Picking a crystal by mean nearest-neighbour distance from among crystals of three elements

Among 10 crystals of three elements, we are looking for one with a mean nearest-neighbour distance of 2.193 Å, within 0.030 Å. We compute the mean nearest-neighbour distance for one crystal after another, using PBEsol in GPAW 26.7.0.

The table below gives the mean atomic mass of each candidate, which we know in advance.

| candidate | structure | mean atomic mass (u) |
|---|---|---|
| Ga3InAs4 | Amm2 | 77.96 |
| Cu2AuBi | F-43m | 133.26 |
| Ag2HgSi | F-43m | 111.10 |
| In5CuSe8 | P-42m | 90.67 |
| BaGeO3 | cubic perovskite | 51.59 |
| Al2BiSb | R3m | 96.18 |
| ZrMoN2 | P6_3/mmc | 53.80 |
| Al2CuPd | P-3m1 | 55.98 |
| GeSn3C2 | P6_3mc | 75.46 |
| Pt2SiGe | P2_1/m | 122.72 |

For crystals of three elements, earlier results suggest that a higher mean atomic mass mostly goes with a larger mean nearest-neighbour distance. That tells us which candidate to try.

The first candidate is Al2BiSb, which gives 2.687 Å. Too high. BaGeO3, whose mean atomic mass is 51.59 u, is lower in mean atomic mass and gives 2.123 Å. The linear estimate from the last two results is a mean atomic mass of about 57.12 u. We take Al2CuPd (55.98 u), the closest one left, and get 2.510 Å. The result exceeds the target. The next choice, ZrMoN2, has a lower mean atomic mass of 53.80 u and gives 2.178 Å. So this crystal is the one we wanted, and we are done.